## Finding the crystal among crystals that contain barium with the wanted formation energy

Among 12 crystals that contain barium, we are looking for a formation energy of −1.10 eV/atom, within 0.10 eV/atom, calculating one candidate after another with PBE in VASP.

We already have the volume per atom for all candidates from earlier work, as follows.

| candidate | volume per atom (Å³) |
|---|---|
| BaSr2MgSi2O8 (P-3m1) | 13.56 |
| Ba2CaSn3O9 (P4/mmm) | 14.27 |
| Ba3Ge7Pb2 (C2/m) | 27.81 |
| BaDy2NiS5 (I4/mcm) | 21.68 |
| BaO2 (fluorite) | 20.02 |
| Ba2CuWO6 (I4/m) | 13.91 |
| BaZrO3 (P6_3/mmc) | 17.45 |
| BaTi2SnS6 (P4/mmm) | 21.99 |
| Ba4Sn3PbO12 (Im-3m) | 15.14 |
| BaMgCd2O4 (P4/mmm) | 15.99 |
| BaHfAl2O6 (R3) | 11.56 |
| BaNiBi (Pnma) | 26.86 |

Previous calculations on crystals that contain barium show a pattern: where the volume per atom is larger, the formation energy is mostly higher as well. This steers our choice.

The first candidate is Ba4Sn3PbO12, and it gives −2.04 eV/atom. To bring the value up to the target, we chose a crystal with a larger volume per atom, namely BaO2 at 20.02 Å³. The result is −1.11 eV/atom. This crystal meets the target of −1.10 eV/atom, which completes the search.